# Matching a target band gap within a set of crystals of space group R-3m that contain nitrogen

Here we search among 14 crystals of space group R-3m that contain nitrogen for a crystal with a band gap of 0.607 eV, give or take 0.080 eV. Each candidate is calculated separately with AM05 in SIESTA. It is important to know that the atomic positions and cell shapes came from an earlier relaxation with PBEsol. Before calculating anything, we collect the known mean atomic mass of every candidate in a table.

```
candidate    mean atomic mass (u)
Ga3In2N5                       51
Ba10Br4N5Cl                    90
Y2ScGaN4                       44
ScAl2GaN4                      28
Sc3In2N5                       43
Hf8BN3O4                       97
Ga4InN5                        46
Hf8B3NO4                       96
Al3In2N5                       38
Hf5SiN8                        74
Zr6NbN7                        53
ScGaIn2N4                      50
SiGe5N8                        36
Al4InN5                        29
```

We can let earlier results guide the search. Among crystals of space group R-3m that contain nitrogen, those with a higher mean atomic mass have mostly shown a smaller band gap.

A first calculation for ScAl2GaN4 gives 1.177 eV.

This is too high, so we next try a crystal with a higher mean atomic mass: Y2ScGaN4, whose mean atomic mass is 44 u. It gives 0.468 eV.

Estimate by straight line: mean atomic mass ≈ 41 u. Next Sc3In2N5 (43 u): 0.600 eV.

That is close enough to 0.607 eV, which makes this crystal the one we wanted. We needed three runs to find it.